**Search over pressure for the mean nearest-neighbour distance of CeNiSn (P6_3/mmc)**

Target: a mean nearest-neighbour distance of 2.802 Å for CeNiSn (P6_3/mmc), to within 0.001 Å. Variable: pressure. Calculations: PET-OMat-S, UPET 0.3.1. Calculations are available only at 0, 0.5, 1 and 1.5 GPa.

At 1.5 GPa, the calculation yields 2.790 Å. It is known that pressure usually brings the atoms closer together. As the value so far is too low, the search continued with 0.5 GPa. The result was 2.798 Å.

A straight line through the last two runs reaches the target at about 0.00 GPa. The nearest available setting is 0 GPa, which gives 2.802 Å. The deviation from the target 2.802 Å is within the tolerance, so the search stops here.